At which biaxial strain in the (001) plane does the density of KNbO3 (cubic perovskite) reach 4.38 g/cm³, within 0.01 g/cm³? I ran LAK calculations in VASP to find out. For this check, the available settings are 0, +0.75, +1.5 and +2.25 %, so the answer has to come from one of those.

At 0 % the result is 4.48 g/cm³. Stretching a crystal usually lowers its density. Given that the value is too high, +0.75 % is the sensible next setting, and it gives 4.43 g/cm³. A linear estimate gives about +1.50 %. The closest available setting is +1.5 %, with 4.38 g/cm³. That is within the tolerance, so the search stops here.